# Films with (11-20) faces selected by electron affinity

This section identifies which of 11 films with (11-20) faces has an electron affinity of 3.697 eV, within 0.060 eV. The electron affinity is calculated for one candidate at a time with PBE in CP2K 2026.2.

The band gap of every candidate is known from earlier calculations and is given in the following table.

```
candidate           crystal structure             film  band gap (eV)
AlGaSbP(11-20)                   P3m1            6.1 Å           0.53
ScAlN2(11-20)                    R-3m            7.6 Å           0.52
Y2SO2(11-20)                    P-3m1            3.8 Å           2.70
Zn5TeSe2S2(11-20)                 R3m            8.1 Å           1.81
Ga5As2P3(11-20)                   R3m            4.0 Å           1.80
SiGe(11-20)                     P-3m1  4.0 Å, H-capped           2.73
CaZrSb2(11-20)                   R-3m            4.2 Å           0.87
Si3Ge2Sn2C3(11-20)                R3m            7.3 Å           0.20
ZnSe(11-20)                  wurtzite           10.1 Å           1.91
SiGe2Pb(11-20)                    R3m            4.2 Å           0.41
Cd2AsCl(11-20)                   P3m1            9.0 Å           0.78
```

Earlier calculations on films with (11-20) faces indicate that band gap and electron affinity mostly move in opposite directions: a larger band gap usually accompanies a smaller electron affinity. The candidates are chosen accordingly. Calculated first, Cd2AsCl(11-20) has an electron affinity of 4.359 eV. The value lies above the target. The search therefore moves to Ga5As2P3(11-20), with a larger band gap of 1.80 eV, and obtains 3.737 eV. The result matches the target of 3.697 eV within the tolerance, so this is the crystal that was looked for.